The task is to find the biaxial strain in the (100) plane at which Zn5HgTe6 (Cm) has a volume per atom of 28.757 Å³, to within 0.060 Å³. I use r2SCAN in VASP for the runs. Only the following settings can be used for a run: -3, -2, -1 and 0 %.

Starting at 0 %, I get 29.595 Å³.

The value so far is too high. Since stretching a crystal usually gives it more volume, I moved to -2 %, which gave 28.774 Å³. This result is close enough to the target of 28.757 Å³, and I end the search after two runs.